**Finding the strain along [11-20] under uniaxial stress at which MgB2 (P6/mmm) has a given mean nearest-neighbour distance**

Find the strain along [11-20] under uniaxial stress for which the mean nearest-neighbour distance of MgB2 (P6/mmm) equals 2.0008 Å, within 0.0009 Å. The calculations use r2SCAN and run in the unnamed code. The allowed settings are -1.5, -1, -0.5 and 0 %. We cannot run a calculation at any other setting.

The first run is at 0 %. It gives 2.0121 Å. We have a value that is too high. It is known that stretching a crystal usually moves its atoms apart. This points to -0.5 % as the next setting. That run gives 2.0076 Å. This is closer, but the target is not yet reached. We go further, to -1 %. There we get 2.0032 Å. Fit a straight line to the last two points. The target falls at about -1.27 %. So the next run is at -1.5 %. It gives 1.9989 Å. No setting meets the tolerance. The target 2.0008 Å falls between the results for -1.5 % and -1 %, which are neighbouring settings. The closer of the two is -1.5 %. It gives 1.9989 Å. A linear estimate puts the target at about -1.28 %.